Here, PBEsol calculations in VASP 6.6.1 locate the share of In replaced by Sc that gives LaInO3 (Pnma) a lattice parameter c of 5.701 Å to within 0.003 Å. Runs are possible at 0, 25, 50, 75 and 100 % only.

The search begins at 100 %, which yields 5.642 Å. The opening run takes the outermost setting and falls short of the target. No setting lies further out, so the next candidate is 50 %. It gives 5.670 Å. The last step moved the right way but not far enough, so the next run goes further, to 25 %. It gives 5.685 Å. The direction is right, the step too small. The next run, at 0 %, gives 5.701 Å. This meets the target of 5.701 Å within the tolerance, so no further run follows.